### Finding the strain along [11-20] under uniaxial stress that gives BePbAs2 (R3m) the wanted volume per atom

We look for the strain along [11-20] under uniaxial stress that gives BePbAs2 (R3m) a volume per atom of 22.72 Å³, within 0.02 Å³. Each run is a PET-OMAD-S calculation in UPET. You can run the calculation at -3.6, -2.4, -1.2 and 0 %, but at no other setting.

The search starts at −1.2 %, with a result of 22.87 Å³. The value so far is too high. Since stretching a crystal usually gives it more volume, we move to −2.4 %. It gives 22.73 Å³. This is within the tolerance, so the search ends.